The aim is to find which of 12 crystals that contain phosphorus has a Debye temperature of 459 K, within 8 K. The Debye temperature is calculated for one candidate at a time with PET-MAD-S 1.6 in UPET 0.3.1.

Earlier calculations provide the mean nearest-neighbour distance of each candidate, as listed below.

| candidate | mean nearest-neighbour distance (Å) |
|---|---|
| Ga2In2SbAsP2 (Cm) | 2.47 |
| Ga2InSb3As2P4 (P1) | 2.49 |
| ScAlP2 (P3m1) | 2.42 |
| Ru2Mo2P3C (P3m1) | 2.33 |
| AlGa2In3P6 (Cm) | 2.41 |
| In4AsP3 (P3m1) | 2.57 |
| CdSnAsP (I2_12_12_1) | 2.57 |
| In5As3P2 (Imm2) | 2.59 |
| Nb4As3P (C2) | 2.58 |
| Ga2In3As2P3 (Cm) | 2.45 |
| Mg3GaP (Pm-3m) | 2.62 |
| BeGeAsP (I2_12_12_1) | 2.25 |

Earlier results for crystals that contain phosphorus show that those with a larger mean nearest-neighbour distance mostly have a lower Debye temperature. This was used to guide the choice of the next candidate.

For the first candidate, AlGa2In3P6, the result is 356 K.

This is too low, so a crystal with a smaller mean nearest-neighbour distance is next: BeGeAsP, whose mean nearest-neighbour distance is 2.25 Å. It gives 456 K.

This crystal meets the target within the tolerance, which ended the search after two runs.